**Selecting a crystal by minimum optical phonon frequency from a set of crystals of space group Pmm2**

In this exercise we search among 9 crystals of space group Pmm2 for one whose minimum optical phonon frequency is 61 cm⁻¹ within 3 cm⁻¹. Each candidate is calculated in turn with PET-OMat-S in UPET 0.3.1.

The bulk modulus of every candidate is already known from earlier calculations, and the values are collected in the following table.

| candidate | bulk modulus (GPa) |
|---|---|
| CuPdSnBi | 78.2 |
| Pd2PtRuSi8 | 137.3 |
| GaInAsP | 59.1 |
| Co2NiRh | 154.2 |
| MnFeNi3Pd3 | 150.8 |
| TaNb5N6 | 320.9 |
| ZrNb2MoO8 | 182.0 |
| TiMnZnPb | 67.8 |
| W3Mo5N8 | 367.1 |

To guide the choice, we use what earlier results for crystals of space group Pmm2 show, namely that a higher bulk modulus usually comes with a higher minimum optical phonon frequency.

The search opens with TaNb5N6, whose minimum optical phonon frequency is 143 cm⁻¹. This is too high, so we turn to a crystal with a lower bulk modulus: TiMnZnPb, whose bulk modulus is 67.8 GPa. It gives 62 cm⁻¹. We have therefore found the crystal we were looking for, after two runs in total.